Adjusting the pressure to obtain the required lattice parameter a in CdRh2Sn (Heusler)

Using GPAW with PBEsol, a series of runs is made to locate the pressure at which the lattice parameter a of CdRh2Sn (Heusler) matches 6.311 Å to within 0.004 Å. The set of permitted settings is limited to 0, 2.5, 5 and 7.5 GPa, and any run must use one of these.

Run one is made at 0 GPa and gives 6.366 Å. It is known that pressure usually shortens the lattice parameters. With the present value too high, the search therefore moves to 5 GPa, which returns 6.310 Å. That lies within tolerance of the target of 6.311 Å, and the search stops after two runs. Interpolation between the results puts the setting for exactly 6.311 Å at approximately 4.91 GPa.